The lattice parameter c of crystals of space group I-42d that contain arsenic and selection of a candidate with the target value

The aim was to find which of 13 crystals of space group I-42d that contain arsenic has a lattice parameter c of 10.0763 Å to within 0.0900 Å. Candidates were calculated one after another with CP2K at the LDA level. The mean atomic mass of each candidate, which is already known, is listed in the following table.

```
candidate  mean atomic mass (u)
CaSiAs2                   54.50
CdSnAs2                   95.24
In2SbAs                  106.58
AlInAs2                   72.91
GaBAs2                    57.59
CdGeAs2                   83.72
MgSiAs2                   50.56
Al2AsP                    39.96
In2BiAs                  128.39
ZnGeAs2                   71.96
ZnSnAs2                   83.48
Ga2AsP                    61.34
CdSiAs2                   72.58
```

Candidates were selected with the help of earlier results for crystals of space group I-42d that contain arsenic, which show that a higher mean atomic mass mostly coincides with a larger lattice parameter c.

The search was started with CdSiAs2, giving 10.9352 Å. A crystal with a lower mean atomic mass was required, since the result was too high. For CaSiAs2, with 54.50 u, the calculation yielded 7.9082 Å. Fitting a straight line to the last two results pointed to a mean atomic mass of about 67.45 u. Next was ZnGeAs2, with 71.96 u, the nearest available. Result: 11.0811 Å. According to a linear estimate, the target corresponded to a mean atomic mass of about 66.43 u. The next candidate was Ga2AsP (61.34 u), which gave 11.0117 Å. The value being above the target, the next candidate was GaBAs2, which has a lower mean atomic mass (57.59 u). It gave 10.1039 Å. Since this result lies within the tolerance, the search was concluded with this crystal.